Exercise: at which biaxial strain in the (001) plane does the density of AlGa2As2P (Imm2) reach 4.211 g/cm³, within 0.005 g/cm³? Calculations with PET-OMat-S in UPET answer this. Runs are possible only at -1, -0.5, 0, +0.5 and +1 %.

We begin at 0 % and obtain 4.232 g/cm³. The value is too high. We know that stretching a crystal usually lowers its density, so +1 % is the setting to try, and it yields 4.188 g/cm³. A linear estimate gives about +0.48 %. The nearest setting that can be run is +0.5 %. It gives 4.210 g/cm³. This lies within the tolerance, so the search ends after three runs.